The task is to identify, among 10 crystals of three elements, a crystal whose shear modulus equals 69.9 GPa within 2.0 GPa. Calculations are performed with SevenNet-l3i5 in SevenNet 0.13.0 for one candidate at a time. Values of the volume per atom from earlier calculations are available for all candidates and are listed below.

```
candidate             volume per atom (Å³)
LaMoSb3 (Pbcm)                       26.13
VCoSi (half-Heusler)                 13.47
Mn2ZnPt (P4/mmm)                     14.43
Sr3Si2P4 (C2/c)                      25.22
In3SbP2 (I-4m2)                      29.67
Fe2Ni5Pt (P4/mmm)                    11.76
LaZn2B (P6_222)                      18.44
Mn2Ag3Pd3 (I4mm)                     16.16
InCoAu (P6_3/mmc)                    16.55
Hf2ZnO5 (Cmcm)                       13.65
```

For crystals of three elements, earlier results indicate that a larger volume per atom mostly comes with a lower shear modulus, so the next candidate is picked accordingly. The calculation for InCoAu, the first candidate, yields 11.6 GPa. Since the result lies below the target, we turn to a crystal with a smaller volume per atom, namely Fe2Ni5Pt at 11.76 Å³. It gives 68.9 GPa. After two runs, Fe2Ni5Pt is found to meet the target of 69.9 GPa, with a value of 68.9 GPa.